In this part we want to find the share of S replaced by Se at which the lattice parameter a of TaS2 (single layer) reaches 3.3340 Å, within 0.0060 Å. To answer this we ran calculations with PBEsol in GPAW 26.7.0. The runs were limited to 0, 25, 62.5, 75 and 100 %, so no other settings were available to us.

At 62.5 %, the result is 3.3739 Å.

This is too high, and one run cannot tell us which way to go, so we tried 75 % next. It gives 3.3949 Å.

The linear estimate from the last two runs is about 39 %. We used 25 %, the nearest available setting, which gives 3.3305 Å.

That is within the tolerance, so the search stops here.